At what biaxial strain in the (110) plane does the volume per atom of BaSrHf2O6 (Fm-3m) come to 14.189 Å³, within 0.020 Å³? I answered this with PBEsol calculations in VASP 6.6.1. Only a fixed set of settings was available for the calculations, namely -0.8, 0, +0.8 and +1.6 %, so the answer has to be one of these.

At 0 %, the first calculation gives 14.050 Å³. It is known that stretching a crystal usually gives it more volume. As the result up to this point was too low, this pointed towards +1.6 %, which gave 14.348 Å³. A linear estimate from the last two runs puts the target at roughly +0.75 %, so the next run was at +0.8 %, the closest setting available. It gives 14.199 Å³. This lies close enough to the target of 14.189 Å³, and the search was therefore stopped after three runs.